## Finding a crystal with the wanted formation energy among crystals that contain carbon

The question: which of 11 crystals that contain carbon has a formation energy of 0.7472 eV/atom, within 0.0600 eV/atom? We calculate the formation energy with PBE in CP2K 2026.2, one candidate at a time. We start from known values. Earlier calculations give the following volumes per atom:

<table>
<tr><th>candidate</th><th>structure</th><th>volume per atom (Å³)</th></tr>
<tr><td>HfWCN</td><td>P3m1</td><td>11.17</td></tr>
<tr><td>La4C2N5</td><td>C2/m</td><td>14.83</td></tr>
<tr><td>NbCrSiC</td><td>Pmm2</td><td>12.43</td></tr>
<tr><td>TaWSiC</td><td>P3m1</td><td>13.21</td></tr>
<tr><td>GeSn2C</td><td>P6_3mc</td><td>23.18</td></tr>
<tr><td>TiNbAsC</td><td>P4/mmm</td><td>14.44</td></tr>
<tr><td>Y2Re4Si2BC</td><td>C2/m</td><td>15.95</td></tr>
<tr><td>TiVC2</td><td>P-6m2</td><td>9.60</td></tr>
<tr><td>LiPb2C4</td><td>Amm2</td><td>21.60</td></tr>
<tr><td>Si4Ge5Sn2C</td><td>P3m1</td><td>22.60</td></tr>
<tr><td>Ti2WMoCN</td><td>Imm2</td><td>12.65</td></tr>
</table>

We can use a trend from earlier results. For crystals that contain carbon, the formation energy is mostly higher where the volume per atom is larger.

The first candidate is Si4Ge5Sn2C, and its formation energy comes out as 0.3634 eV/atom. Below the target, so we choose GeSn2C, whose volume per atom of 23.18 Å³ is larger, and obtain 0.7237 eV/atom. This is the crystal we were looking for, found after two runs.